The question is at which biaxial strain in the (0001) plane the density of LaCoO3 (R-3c) reaches 7.50 g/cm³, within 0.01 g/cm³. Calculations with MS2 in VASP 6.6.1 answer it. The set of accessible settings is limited to -1, -0.5, 0, +0.5 and +1 %.

The search starts at 0 %. The result is 7.46 g/cm³.

Status: the value is too low. Known relation: stretching a crystal usually lowers its density. Next setting: −0.5 %. Result: 7.50 g/cm³.

This matches the target of 7.50 g/cm³ closely enough. The search ends.